GaInCuAgSe4 (I-4): finding the biaxial strain in the (100) plane for a given density

We seek the biaxial strain in the (100) plane at which GaInCuAgSe4 (I-4) has a density of 5.71 g/cm³ (tolerance 0.01 g/cm³). The density is calculated with PBEsol, using GPAW. Restrict the search to 0, +1, +2 and +3 %, since these are the only settings at which runs can be carried out.

Run 1 at +3 %: 5.64 g/cm³.

So far the result is too low, and stretching a crystal usually lowers its density. This points to +2 %, where we obtain 5.67 g/cm³.

Linearly, the target would lie at about +0.7 %. The closest setting available is +1 %. It gives 5.70 g/cm³.

That lies within the tolerance, and the search is complete after three runs.